It is to be found which of 10 crystals that contain platinum reaches a maximum zone-centre phonon frequency without LO shift of 241.03 cm⁻¹ to within 8.00 cm⁻¹. For this, PET-OMat-S calculations in UPET 0.3.1 are run on one candidate at a time.

Each candidate is listed below with its mean atomic mass, which was known beforehand.

```
candidate    structure  mean atomic mass (u)
AuPt7            Fm-3m                 195.3
Pd2PtWSi4           Pm                  88.0
Pd5Pt             Pmmm                 121.2
Fe6CoPt           R-3m                  73.6
GdYPt2Pb2          R3m                 175.1
Nb6PdPt         P4/mmm                 107.4
NiPtSi3           P3m1                  67.6
Al6Co3PtRu2     P4/mmm                  61.3
FeNi7Pt6        P4/mmm                 116.9
MnNi4Pt2Ru        Pmm2                  97.6
```

In choosing candidates, use is made of earlier results for crystals that contain platinum, in which a lower maximum zone-centre phonon frequency without LO shift was mostly found where the mean atomic mass was higher.

A first calculation was made for NiPtSi3, giving 339.75 cm⁻¹. Since the result was too high, Pd5Pt was chosen next for its higher mean atomic mass of 121.2 u. A value of 205.27 cm⁻¹ was obtained. Drawing a straight line through the last two results gives a mean atomic mass of about 106.9 u for the target. Among those left, Nb6PdPt (107.4 u) is nearest, and it yielded 222.06 cm⁻¹. From a straight line through the last two points, the target is expected at a mean atomic mass of about 91.8 u. The run was made for Pd2PtWSi4, whose mean atomic mass of 88.0 u is closest, giving 385.03 cm⁻¹. According to a straight line through the last two results, a mean atomic mass of about 105.1 u is needed. The nearest remaining candidate, MnNi4Pt2Ru (97.6 u), gave 246.43 cm⁻¹. The target of 241.03 cm⁻¹ is met by this crystal, so the search is ended here.